ScGaCu2O4 (P-3m1): tuning the electronic permittivity through the strain along [0001] under uniaxial stress

Calculations with PBEsol in VASP are used to find a strain along [0001] under uniaxial stress for ScGaCu2O4 (P-3m1). At that setting, the electronic permittivity should equal 6.09 within 0.01. Only the settings -1.6, -0.8, 0, +0.8 and +1.6 % can be computed. Values between them are not available.

The first setting is 0 %. It gives 6.06. The result lies too low. A single run cannot tell us the direction. A second run at +1.6 % gives 6.11. A linear estimate from the last two results points to about +0.96 %. We take the closest setting, +0.8 %, and obtain 6.09. This is within the tolerance. No further run is needed.